### Which biaxial strain in the (001) plane gives Si (Ia-3) the wanted density

Search log for Si (Ia-3): which biaxial strain in the (001) plane gives a density of 2.63 g/cm³, with a tolerance of 0.01 g/cm³? Each point is an SCAN calculation in VASP 6.6.1. Available settings for the runs: -2.4, -1.6, -0.8 and 0 %, and no others.

Starting point 0 % yields 2.56 g/cm³. Current result is too low, and stretching a crystal usually lowers its density. That points to −1.6 %, which comes out at 2.63 g/cm³. Close enough to 2.63 g/cm³. Done after two runs.